We have 10 crystals of four elements and want one whose Fermi velocity is 3.871 ×10⁵ m/s, plus or minus 0.070 ×10⁵ m/s. One candidate at a time, we calculate it with rev-vdW-DF2 in VASP. We took the structures as relaxed with PBEsol and then ran the calculations on them.

What we already know for every candidate is the mean atomic mass, listed here.

| candidate | structure | mean atomic mass (u) |
|---|---|---|
| FeCoNiPt | Pmmm | 92 |
| AlNiCuMo | P4mm | 61 |
| TiWPC | R3m | 69 |
| NbCoAgRh | Pmmm | 91 |
| MnHgTeSe | P3m1 | 116 |
| AlCoCuRu | P4mm | 63 |
| CoNiPtW | Pmmm | 124 |
| MnCoNiPt | Pmmm | 92 |
| MnFeNiPt | P4mm | 91 |
| CuRuBC | Amm2 | 47 |

Among crystals of four elements, a higher mean atomic mass has mostly gone with a lower Fermi velocity in earlier results, so we can use the mean atomic mass as a guide.

We start with FeCoNiPt, and its Fermi velocity comes out at 3.417 ×10⁵ m/s. The value is below the target, so we move to TiWPC, with its lower mean atomic mass of 69 u. It gives 3.882 ×10⁵ m/s. This is close enough to the target of 3.871 ×10⁵ m/s, so the search can stop with this crystal.